Which of 10 crystals of 5 elements has an elastic constant C44 of 59 GPa, within 3 GPa? The elastic constant C44 is calculated with MACE-MPA-0+D3(BJ) in MACE, one candidate at a time.

From previous calculations, the formation energies of the candidates are:

| candidate | structure | formation energy (eV/atom) |
|---|---|---|
| In3TlCdAs4Se | R3m | −0.19 |
| HfZnCdGeO6 | R3 | −2.21 |
| NaLiTaNbO6 | R3 | −2.76 |
| Zn2Cd2TeSe2S | P3m1 | −0.55 |
| LuAl2CNO | R-3m | −1.77 |
| GaIn3Te2SeS | P3m1 | −0.39 |
| Na2InH4ClO4 | P4/nmm | −1.53 |
| ZrHfSiGeO8 | I-4m2 | −3.08 |
| LaScAlBiO6 | R3 | −3.06 |
| InTl3CdAs4Se | R3m | −0.04 |

In previous results for crystals of 5 elements, the elastic constant C44 is mostly lower when the formation energy is higher. That trend guides which candidate to try.

The first candidate is ZrHfSiGeO8, with an elastic constant C44 of 84 GPa.

The result is too high. We move to a crystal with a higher formation energy, NaLiTaNbO6 (−2.76 eV/atom), which gives 61 GPa.

This crystal is the one that was looked for, so the search stops here.